For GaIn3Te4 (I422), the aim is an in-plane stress of 1.563 GPa, within 0.200 GPa, by adjusting the biaxial strain in the (110) plane. Each run is calculated with r2SCAN in VASP 6.6.1. No settings other than -3, -1.5, +1.5 and +3 % were accessible to the calculations.

Starting at −3 %, the result is −2.014 GPa.

It is known that more stretching needs more tensile stress. As the current value is too low, the next run uses +1.5 % and gives 0.794 GPa.

Drawn through the last two runs, a straight line meets the target at about +2.7 %. The next run is at +3 %, the nearest setting, and gives 1.468 GPa.

This falls within the tolerance, which concludes the search.